Finding the strain along [0001] under uniaxial stress that brings ZnS (wurtzite) to a chosen transverse strain

To find where the transverse strain of ZnS (wurtzite) comes to -0.202 %, within 0.020 %, we vary the strain along [0001] under uniaxial stress and calculate each setting with PET-OMat-S in UPET. Each candidate setting must come from this list: -1, -0.5, +0.5 and +1 %.

We start at +0.5 % and obtain -0.103 %. The current value is too high. It is known that a crystal that is stretched in one direction usually shrinks across it, so the search shifts to +1 % and finds -0.213 %. This one is within the tolerance, and the search finishes. Interpolating between the runs, exactly -0.202 % would fall at about +0.950 %.